Our target is a density of 6.620 g/cm³ for SnO2 (P4_2/mnm), with a tolerance of 0.020 g/cm³. The setting we vary is the biaxial strain in the (001) plane, and each run uses PBE in VASP. The workflow can run calculations only at -2, -1, 0, +1 and +2 %.

Our first setting is -1 %. The result is 6.697 g/cm³.

The current value is too high. Since stretching a crystal usually lowers its density, the next setting has to lie on the side that corrects this, which is +1 %. It gives 6.523 g/cm³.

Drawing a straight line through the last two results, we expect the target near -0.1 %. We run the closest available setting, 0 %, and get 6.612 g/cm³.

Since this is close enough to 6.620 g/cm³, within the tolerance, no further runs are needed. The search took three runs in total.